Which of these 15 films that contain silicon has an ionisation energy of 8.0 eV, within 0.2 eV? We find out by running PBEsol in VASP 6.6.1 on one candidate at a time. Here is the mean nearest-neighbour distance for each candidate, taken from earlier calculations.

```
candidate         crystal structure                             film  mean nearest-neighbour distance (Å)
SiO2(110)                    rutile                           11.9 Å                               1.7325
HfSi2C3(110)                 Cmc2_1                            5.0 Å                               1.8760
Sr2Si(110)                     Pnma                            8.6 Å                               3.0767
Si3F(111)                         –  9 Å, H-capped, F at the surface                               1.9842
HfSiSe(100)                  P4/nmm                            7.2 Å                               2.5945
MgSiO3(100)                    Pnma                            7.4 Å                               1.7799
BeSiAs2(110)                  I-42d                            7.5 Å                               2.2507
SiGe2Pb(11-20)                 P3m1                            4.2 Å                               2.4389
SrCaSi(001)                    Pnma                            9.0 Å                               3.0083
TiSiC2(11-20)                  P3m1                            4.9 Å                               1.8680
MgSiAs2(110)                  I-42d                           12.6 Å                               2.3974
HfSiO4(010)                    Cmmm                           16.3 Å                               1.8481
Rb2SiF6(110)                  Fm-3m                           11.9 Å                               1.9730
SiGePbC(11-20)                 P3m1                            3.8 Å                               2.0202
Si2GeSnC2(11-20)               P3m1                            7.0 Å                               1.9738
```

Among films that contain silicon, a larger mean nearest-neighbour distance mostly goes with a lower ionisation energy, judging by earlier results. That guides our choice here.

First up is HfSiO4(010). It comes out at 7.1 eV.

That lands too low. We choose SiO2(110), which has a smaller mean nearest-neighbour distance of 1.7325 Å, and get 8.0 eV.

This crystal meets 8.0 eV, and we need to look no further.